At what share of Cu replaced by Pt does the shear modulus of Cu (fcc) come to 81.1 GPa? A result within 1.0 GPa is accepted, and each run is made with PBEsol in GPAW 26.7.0. Calculations can be carried out at the following settings only: 0, 25, 50 and 75 %.

A first run is made at 25 %, and a value of 60.2 GPa is obtained. This is too low, and from a single run the direction of the next step cannot be known. A second run is therefore made at 75 %, giving 80.7 GPa. Since this lies within the tolerance, no further run is needed.